### Searching films with (11-20) faces for a target surface energy

This entry identifies which of 17 films with (11-20) faces has a surface energy of 1.65 J/m², within 0.10 J/m². It calculates the surface energy for one candidate at a time with r2SCAN in VASP. Earlier calculations give the mean nearest-neighbour distance of each candidate, as the following table lists.

| candidate | crystal structure | film | mean nearest-neighbour distance (Å) |
|---|---|---|---|
| AlBSb2(11-20) | R3m | 6.0 Å | 2.256 |
| TaSiC2(11-20) | R3m | 4.8 Å | 1.888 |
| Ge2SnTe2Se(11-20) | P3m1 | 4.2 Å | 2.703 |
| Al5As3P2(11-20) | R3m | 4.0 Å | 2.336 |
| TiMoC2(11-20) | R-3m | 4.5 Å | 2.094 |
| CsLiS(11-20) | P6_3/mmc | 4.3 Å | 2.603 |
| Ba2Li2CS(11-20) | P-6m2 | 4.1 Å | 2.425 |
| MgO(11-20) | wurtzite | 8.3 Å | 1.928 |
| Zr2Ti2C3N(11-20) | R-3m | 4.7 Å | 2.152 |
| TiSi3C4(11-20) | P3m1 | 6.3 Å | 1.830 |
| GaIn2Te2Se(11-20) | P3m1 | 4.2 Å | 2.740 |
| ScBN2(11-20) | P3m1 | 9.1 Å | 1.603 |
| MgCdSe2(11-20) | R3m | 8.6 Å | 2.546 |
| ScAlN2(11-20) | R3m | 9.8 Å | 1.913 |
| HfTaN2(11-20) | P-6m2 | 7.5 Å | 2.112 |
| Ga2InSbAs2(11-20) | P3m1 | 4.3 Å | 2.479 |
| Al3Ga2As5(11-20) | R3m | 4.0 Å | 2.386 |

Earlier results for films with (11-20) faces show that those with a larger mean nearest-neighbour distance mostly have a lower surface energy. This guides the choice of candidates.

The search starts with TiSi3C4(11-20), whose surface energy comes out at 2.37 J/m².

That is too high, so the next candidate has a larger mean nearest-neighbour distance: MgO(11-20), with a mean nearest-neighbour distance of 1.928 Å. It gives 1.58 J/m².

This matches the target of 1.65 J/m², and the search ends after two runs.